## Adjusting the strain along [001] under uniaxial stress to reach a set density in Sr2ZnBi2 (Ibam)

At which strain along [001] under uniaxial stress does the density of Sr2ZnBi2 (Ibam) come to 6.387 g/cm³, within 0.007 g/cm³? This was determined from r2SCAN calculations performed in VASP. Runs are available at -1.2, 0, +1.2 and +2.4 % and at no other settings.

At 0 %, the initial run gave a value of 6.480 g/cm³.

The current result was too high, and given that stretching a crystal usually lowers its density, the appropriate next setting was +2.4 %. This run returned 6.389 g/cm³. The result is within the tolerance, and no further runs were needed. In total the search took two runs.